Search for the strain along [001] under uniaxial stress that gives ZrHfSi2 (P2_1/c) a target volume per atom

The question is at which strain along [001] under uniaxial stress the volume per atom of ZrHfSi2 (P2_1/c) reaches 17.260 Å³, within 0.020 Å³. Calculations with PET-MAD-S 1.6 in UPET 0.3.1 answer it. Only the settings -3, -1.5, 0, +1.5 and +3 % are available for runs.

The first setting is -3 %. It yields 17.065 Å³. The current value is too low. It is known that stretching a crystal usually gives it more volume. The next setting is chosen on that basis. The run uses -1.5 %. It gives 17.185 Å³. Drawing a straight line through the last two runs puts the target at about -0.6 %. The run is made at 0 %, as close as possible. It gives 17.309 Å³. The search ends without a match. The target, 17.260 Å³, falls between the results for -1.5 % and 0 %. These two settings are adjacent. Neither lies within the tolerance. The best result is 17.309 Å³, obtained with 0 %. Interpolating linearly gives about -0.6 %.